A search through films with (11-20) faces that contain arsenic for a given ionisation energy

Which of 9 films with (11-20) faces that contain arsenic has an ionisation energy of 6.19 eV, within 0.05 eV? To find out, the ionisation energy is calculated with PBE0@PBE in GPAW, one candidate at a time. The structures themselves were not optimized in this step but had already been relaxed with PBEsol. Previous calculations supply the starting point here, namely the band gap of each candidate:

```json
[
  {"candidate": "Ga2AsP(11-20)", "crystal structure": "R3m", "film": "5.9 Å", "band gap (eV)": 1.50},
  {"candidate": "Al2GaAs2P(11-20)", "crystal structure": "P3m1", "film": "5.9 Å", "band gap (eV)": 1.61},
  {"candidate": "AlBAs2(11-20)", "crystal structure": "R3m", "film": "5.5 Å", "band gap (eV)": 1.60},
  {"candidate": "Ga3As2P(11-20)", "crystal structure": "P3m1", "film": "9.9 Å", "band gap (eV)": 2.08},
  {"candidate": "AlInAs2(11-20)", "crystal structure": "R3m", "film": "10.4 Å", "band gap (eV)": 2.05},
  {"candidate": "Al2InAsP2(11-20)", "crystal structure": "P3m1", "film": "10.0 Å", "band gap (eV)": 2.28},
  {"candidate": "K4ZnAs2(11-20)", "crystal structure": "R-3m", "film": "11.4 Å", "band gap (eV)": 1.77},
  {"candidate": "In2AsP(11-20)", "crystal structure": "P3m1", "film": "8.4 Å", "band gap (eV)": 2.55},
  {"candidate": "AlAs(11-20)", "crystal structure": "wurtzite", "film": "12.0 Å", "band gap (eV)": 2.87}
]
```

In earlier calculations on films with (11-20) faces that contain arsenic, a larger band gap has mostly been accompanied by a higher ionisation energy, which gives the search a sensible direction. First in line is In2AsP(11-20), with a calculated ionisation energy of 5.93 eV. The result falls short, which calls for a crystal with a larger band gap. The choice falls on AlAs(11-20), at 2.87 eV, and the calculation gives 6.17 eV. The result sits close enough to the target to settle the matter, and the search ends with this crystal after two runs.